Among 11 crystals of space group F-43m, which one has a longitudinal speed of sound of 3.067 km/s, to within 0.200 km/s? Candidates are calculated one after the other with SevenNet-l3i5 in SevenNet.

For all candidates, the mean nearest-neighbour distance has already been calculated. The values are collected below.

| candidate | mean nearest-neighbour distance (Å) |
|---|---|
| MgZnAl4Se8 | 2.54 |
| MgZnIn4O8 | 2.10 |
| CsRbHfCl6 | 2.75 |
| CsLiCrO4 | 1.96 |
| CsLiMoO4 | 2.06 |
| SiCO4 | 1.41 |
| CdFe5O8 | 2.07 |
| MgAl4SnO8 | 1.99 |
| Na2AlIn | 3.13 |
| CsLiWO4 | 2.08 |
| MgAl4CuO8 | 1.94 |

Among crystals of space group F-43m, a larger mean nearest-neighbour distance has mostly been found together with a lower longitudinal speed of sound in earlier results, and the search is directed accordingly.

1. The search begins with MgAl4SnO8. Its longitudinal speed of sound is calculated to be 7.063 km/s.
2. Being above the target, this result points to a crystal with a larger mean nearest-neighbour distance. CsRbHfCl6, whose mean nearest-neighbour distance is 2.75 Å, gives 2.088 km/s.
3. A straight line through the last two results places the target at a mean nearest-neighbour distance of about 2.60 Å. Of the remaining candidates, MgZnAl4Se8 comes closest, at 2.54 Å, and gives 4.833 km/s.

The search ends without a match. Based on the results so far and the rule that guided the search, the wanted crystal should have a mean nearest-neighbour distance between 2.54 Å and 2.75 Å, but none of the remaining candidates falls in that interval. After three runs, the closest result was that of CsRbHfCl6, at 2.088 km/s.